## Searching crystals that contain zirconium for a chosen band gap

Which of 10 crystals that contain zirconium had a band gap of 3.2 eV, within 0.1 eV? The band gap was calculated for one candidate at a time with PBEsol in VASP.

For each candidate, the formation energy was known from previous calculations. These values are collected in the following table.

| candidate | formation energy (eV/atom) |
|---|---|
| Zr3Ta2 (P3m1) | 0.21 |
| ZrGe3O8 (Pm) | -2.07 |
| BaSr2Zr3O9 (P-3m1) | -3.38 |
| ZrTaSi2 (P2_1/m) | -0.74 |
| Zr4TaNbW2C8 (P-1) | -0.66 |
| Zr4Co4BiSb3 (P-43m) | -0.74 |
| ZrHf3O8 (Cm) | -3.62 |
| ZrPdSn (half-Heusler) | -0.84 |
| Zr2GeSnO8 (P2/m) | -2.59 |
| CaZrN2 (R-3m) | -1.69 |

The choice of candidates drew on a pattern seen earlier in crystals that contain zirconium: where the formation energy was higher, the band gap was mostly smaller.

The search began with ZrTaSi2, which gave 0.0 eV.

The result fell short, so a crystal with a lower formation energy came next. BaSr2Zr3O9, at -3.38 eV/atom, gave 3.2 eV.

The match was close enough to 3.2 eV, and the search among the crystals ended with this one.